**Finding the strain along [110] under uniaxial stress that gives LiAg (CsCl type) a desired transverse strain**

To find out which strain along [110] under uniaxial stress gives LiAg (CsCl type) a transverse strain of 0.593 %, within 0.060 %, we carry out a series of vdW-DF-C09 calculations in SIESTA 5.4.2. Calculations are available only at the following settings: -2, -1, +1 and +2 %.

We begin at -2 % and obtain 0.775 %. The value so far is too high. Since a crystal that is stretched in one direction usually shrinks across it, the next setting to try is +1 %, which gives -0.213 %.

The last two runs, joined by a straight line, suggest about -1.4 %. We therefore try -1 %, the nearest available setting, which gives 0.479 %. Between -2 % and -1 % the result passes through 0.593 %, but no available setting lies close enough to it. The best we can offer is -1 %, which gives 0.479 %. If the results change linearly between the two settings, the target would be met at about -1.4 %.